For CaZrIr6Si4 (P6/mmm), which pressure gives a mean nearest-neighbour distance of 2.5306 Å, within 0.0020 Å? Each run is a PBE calculation in GPAW. The calculations can be done at 0, 3, 6 and 9 GPa and at no other setting.

The search begins at 0 GPa, with a result of 2.5511 Å.

Because pressure usually brings the atoms closer together and the current value is too high, the next setting to try is 6 GPa. This yields 2.5302 Å.

This lies within the tolerance. The search ends.